Among 12 crystals that contain aluminium, one with a formation energy of -2.1749 eV/atom, within 0.1000 eV/atom, was searched for by calculating candidates one by one with PBEsol in VASP. For each candidate, the table below lists the mean nearest-neighbour distance from earlier calculations.

\begin{tabular}{lrr}
\hline
candidate & structure & mean nearest-neighbour distance (Å) \\
\hline
Ti2Al4W3 & C222 & 2.659 \\
YSc2AlInN5 & C2/m & 2.181 \\
YAlO3 & Cm & 1.889 \\
Al5Ir & R-3c & 2.682 \\
ScAl2GaO6 & Imm2 & 1.880 \\
Al8CoNiPt2Ru4 & I4/mmm & 2.555 \\
SrAl2Te4 & I422 & 2.755 \\
NdAlAu & P6\_3/mmc & 2.832 \\
AlIn4SbAsP3 & P1 & 2.502 \\
Al3In & Cmmm & 2.972 \\
Hf2Al2O7 & C2/m & 1.814 \\
Al5InAs2P4 & P1 & 2.395 \\
\hline
\end{tabular}

The choice of the next candidate was based on earlier results for crystals that contain aluminium, in which a larger mean nearest-neighbour distance mostly accompanies a higher formation energy. We began with Al8CoNiPt2Ru4, whose formation energy comes out as -0.7838 eV/atom. Being too high, the value calls for a smaller mean nearest-neighbour distance. For YSc2AlInN5, with 2.181 Å, the result is -1.3584 eV/atom. Next, YAlO3 was chosen for its smaller mean nearest-neighbour distance of 1.889 Å, since the previous value was too high. It yields -3.1947 eV/atom. With the results in hand and the search rule applied, the wanted crystal is expected to have a mean nearest-neighbour distance between 1.889 Å and 2.181 Å. Among the candidates not yet tried, none lies in that range, and the search therefore ends here. The closest value was found for YSc2AlInN5, namely -1.3584 eV/atom.